Using PBE+D3(BJ) in Quantum ESPRESSO 7.5, I looked for the pressure that brings the minimum optical phonon frequency of BiClO (P4/nmm) to 76.33 cm⁻¹, to within 0.50 cm⁻¹. Keep in mind that we can run it at 0, 2, 4 and 6 GPa, and at no other setting.

I started at 0 GPa, which gave 69.01 cm⁻¹.

Next comes 4 GPa, with a result of 76.20 cm⁻¹. The reason for this choice is that the first run, at an end of the available settings, gave a value that was too low, which leaves only one side open.

With 76.20 cm⁻¹ at 4 GPa, the target is met. In all, this took two runs.